The question in this section is which of 11 crystals of space group P-6m2 that contain tin has a volume per atom of 16.54 Å³, to within 0.30 Å³. The volume per atom was calculated one candidate at a time with PET-OMat-S in UPET 0.3.1.

The mean atomic mass was already available for all the candidates and is listed below.

```
candidate   mean atomic mass (u)
Mn6SnBi                    82.16
Hf6GaSn                   157.42
LaCeAl2Sn2                 95.07
MnGa2SnO6                  40.91
CuAuSn2                   124.48
Mn6AlSn                    59.42
Co3Au3Sn2                 125.64
Ru2SiSn                    87.23
Zr6GaSn                    91.97
Ti6GaSn                    59.45
CoCu2Sn                    76.18
```

The choice of candidates was guided by earlier results for crystals of space group P-6m2 that contain tin, in which a higher mean atomic mass is mostly accompanied by a larger volume per atom. The first candidate is Ru2SiSn, and its volume per atom comes out as 17.88 Å³. As this is too high, a crystal with a lower mean atomic mass was needed, and CoCu2Sn, at 76.18 u, gives 16.31 Å³. The result is within the tolerance of the target, which means this is the crystal being looked for. The search took two runs.